**Selecting a crystal with a target Debye temperature from crystals of space group I-4 that contain selenium**

We searched 9 crystals of space group I-4 that contain selenium for a crystal whose Debye temperature equals 199.17 K to within 3.00 K, calculating one candidate at a time with PET-MAD-S 1.6 in UPET 0.3.1. The mean atomic mass was already known for every candidate and is listed below.

| candidate | mean atomic mass (u) |
|---|---|
| Li2AlInSe4 | 58.9 |
| K2ZnSiSe4 | 60.9 |
| AlGaHgSe4 | 87.6 |
| Cd5Te4Se | 115.1 |
| Zn5Te4Se | 91.6 |
| Cu2HgSnSe4 | 95.3 |
| Hg5Te4Se | 159.2 |
| ZnCu2GeSe4 | 72.6 |
| HgAl2Se4 | 81.5 |

The choice was guided by earlier results for crystals of space group I-4 that contain selenium, in which a higher mean atomic mass mostly went with a lower Debye temperature.

The first candidate was Zn5Te4Se, for which the Debye temperature came out as 233.67 K.

The result was too high, so a crystal with a higher mean atomic mass was chosen next: Cd5Te4Se, with a mean atomic mass of 115.1 u. It gave 156.80 K.

According to a linear estimate, the target corresponded to a mean atomic mass of about 102.1 u. The next candidate was Cu2HgSnSe4 (95.3 u), which gave 200.03 K.

This crystal met the requirement, and the search ended after three runs.